To find the biaxial strain in the (001) plane that brings the minimum direct gap of GaAlAs2 (P-4m2) to 1.18 eV (tolerance 0.01 eV), we ran a series of PBEsol calculations in VASP. Only the settings -4.5, -3, -1.5 and 0 % are accessible in the present set of runs.

Our initial setting of 0 % gives 1.06 eV. -3 % was tried next, because the first run, made at the end of the range of settings, gave a value that was too low and left candidates on one side only. It gave 1.18 eV. Since this result is within the tolerance, no further runs were needed. In total, the search took two runs.